Formation energy among crystals of space group Pnma

Goal: among 9 crystals of space group Pnma, find one with a formation energy of -2.192 eV/atom, within 0.090 eV/atom. Formation energy is calculated one candidate at a time with PBE+U in VASP. Known mean atomic mass for each candidate:

```
candidate  mean atomic mass (u)
GdZnPt                      139
EuTlCo                      138
NaTiMnO4                     27
CoSO4                        26
GdRuSn                      126
MgVTlO4                      49
EuAlCo                       79
EuMoBC                       68
LiCrCO4                      19
```

Guide for the selection: in earlier results for crystals of space group Pnma, mean atomic masses and formation energies mostly rise together. Starting with EuMoBC, the formation energy comes out as 0.097 eV/atom. The result is above target, so LiCrCO4, with a lower mean atomic mass of 19 u, is next. It gives -2.178 eV/atom. Target met. This crystal ends the search after two runs.